**Finding the pressure that gives Ti2NiPdSi4 (Pm) the wanted lattice parameter a**

I am searching for the pressure that brings the lattice parameter a of Ti2NiPdSi4 (Pm) to 4.728 Å, within 0.001 Å. Each run is an r2SCAN calculation in the unnamed plane-wave code. The settings open to me are 0, 1.5, 3 and 4.5 GPa, and nothing else.

Starting at 3 GPa, I get 4.718 Å. The current value is too low, and pressure usually shortens the lattice parameters. That points me to 0 GPa, which came out at 4.737 Å.

Drawing a straight line through the last two points puts the target near 1.4 GPa. At 1.5 GPa, the nearest available, the result is 4.727 Å. This one is within tolerance: 4.727 Å at 1.5 GPa, after three runs.